The pressure at which the volume per atom of Ta2Nb3N5 (C2/m) attains 10.872 Å³, to within 0.030 Å³, is to be determined. For this purpose, calculations are carried out with SevenNet-l3i5 using SevenNet. The settings open to calculation are restricted to 0, 4, 8, 12 and 16 GPa.

The search is begun at 0 GPa, where 11.016 Å³ is obtained. Because the current result is too high and pressure lowers the volume per atom, the search proceeds to 8 GPa. The value found there is 10.721 Å³. A linear estimate from the last two runs places the target at about 3.9 GPa. The run is therefore made at 4 GPa, the nearest available setting, and yields 10.859 Å³. The deviation from the target of 10.872 Å³ is within the tolerance, so the search stops here, after three runs in all.